Searching among crystals of space group P2/m for a chosen density

Here 9 crystals of space group P2/m are screened for a density of 10.0 g/cm³, within 0.2 g/cm³. The density of each candidate is computed separately with PET-OMat-S in UPET. The following table lists the mean atomic mass, which is known for every candidate.

```
candidate	mean atomic mass (u)
TaMo7	106.57
Si3Ge	39.22
Cd4TeSe2S	95.91
HfTiCr2N4	48.30
Cu2AgRh	84.47
CoNiPt	104.24
La2Fe3Ru3Si4	71.74
ScAl2In3N6	43.95
ZrSi2GeO8	29.00
```

Among crystals of space group P2/m, a higher mean atomic mass mostly goes with a higher density, as earlier results show. The search uses this to choose the next candidate.

The first candidate, La2Fe3Ru3Si4, gives 7.5 g/cm³.

A result that is too low calls for a higher mean atomic mass. The candidate CoNiPt has 104.24 u. It yields 13.7 g/cm³.

Line through the last two results: mean atomic mass ≈ 84.84 u. Nearest candidate left is Cu2AgRh at 84.47 u. It gives 10.0 g/cm³.

This crystal is therefore the one that was sought.